Search for the biaxial strain in the (001) plane that gives Pb5Te2Se3 (C2/m) a target in-plane stress

The question is at which biaxial strain in the (001) plane the in-plane stress of Pb5Te2Se3 (C2/m) reaches 0.334 GPa, within 0.070 GPa. Calculations with PET-MAD-S 1.6 in UPET 0.3.1 answer it. No runs can be made at settings other than -1, -0.5, +0.5 and +1 %.

At +1 %, the first run gives 0.735 GPa. The last result was too high. It follows from physics that more stretching needs more tensile stress. The search accordingly proceeds to -0.5 %. The run gives -0.373 GPa.

A linear estimate from the last two runs gives about +0.46 %. The closest setting available is +0.5 %. The run there gives 0.370 GPa. The condition is fulfilled. No further runs are needed.